The aim is to identify which of 11 crystals that contain ruthenium has a net spin moment per atom of 0.377 μB, to within 0.040 μB. The net spin moment per atom is calculated with PW91 in SIESTA, one candidate at a time. The crystal structures used in these calculations had previously been relaxed with PBE.

For each candidate, the density of states near the Fermi level has been determined in previous calculations, as summarised in the table below.

```
candidate                  DOS within 0.2 eV of the Fermi level (states/eV per atom)
Ca2NbRuO6 (P4/mmm)                                                               0.2
Fe2Ni3Pd2Ru (Pmm2)                                                               0.9
NbRuPb2O6 (P4/mmm)                                                               0.3
Co3RuSi3Ge (R3)                                                                  0.6
Sr2HfRuO6 (I4/m)                                                                 0.3
CoRu (P2/m)                                                                      1.5
Sr2NbRuO6 (P4/mmm)                                                               0.2
SrRuO3 (cubic perovskite)                                                        0.4
Ba2NbRuO6 (P4/mmm)                                                               0.2
Co5Ru3 (P-6m2)                                                                   1.1
Sr2RuO4 (I4/mmm)                                                                 0.5
```

The choice of candidates draws on earlier results for crystals that contain ruthenium, which indicate that a higher density of states near the Fermi level mostly goes together with a larger net spin moment per atom.

As the first candidate, Fe2Ni3Pd2Ru is calculated, yielding a net spin moment per atom of 1.216 μB. This value is too high, so a crystal with a lower density of states near the Fermi level is considered next: Sr2NbRuO6, whose density of states near the Fermi level is 0.2 states/eV per atom. It gives 0.120 μB. The straight line defined by the last two results reaches the target at a density of states near the Fermi level of approximately 0.4 states/eV per atom. The next calculation is therefore made for SrRuO3, whose density of states near the Fermi level of 0.4 states/eV per atom is closest, and gives 0.378 μB. The result matches the target of 0.377 μB within the tolerance, so this crystal is identified as the one sought.